Which of 9 crystals of space group I-42m that contain oxygen has a degree of spin polarisation near the Fermi level of 76.36 %, within 1.00 %? To answer this, the degree of spin polarisation near the Fermi level is calculated for one candidate at a time with r2SCAN in VASP.

For all candidates, the mean atomic mass is known already, as listed here.

| candidate | mean atomic mass (u) |
|---|---|
| RbV2BiO6 | 49 |
| SrRu2PbO6 | 59 |
| KLaRu2O6 | 48 |
| Cu3BiO4 | 58 |
| CaRu2PbO6 | 55 |
| RbV2SbO6 | 41 |
| BaRu2PbO6 | 64 |
| BaCaRu2O6 | 48 |
| SrCaRu2O6 | 43 |

Among crystals of space group I-42m that contain oxygen, a higher mean atomic mass has mostly gone with a lower degree of spin polarisation near the Fermi level in earlier results. The choice of candidate follows this. First in line is KLaRu2O6. Its calculated degree of spin polarisation near the Fermi level is 91.72 %. This is too high, so a crystal with a higher mean atomic mass comes next: CaRu2PbO6, whose mean atomic mass is 55 u. It gives 81.74 %. The last two results, on a straight line, point to a mean atomic mass near 59 u. Among the candidates not yet calculated, SrRu2PbO6 (59 u) lies nearest and gives 77.74 %. The value is above the target. Moving to a higher mean atomic mass, the search turns to BaRu2PbO6 (64 u), which gives 75.71 %. The result matches the target of 76.36 % within the tolerance, so this is the crystal that was looked for.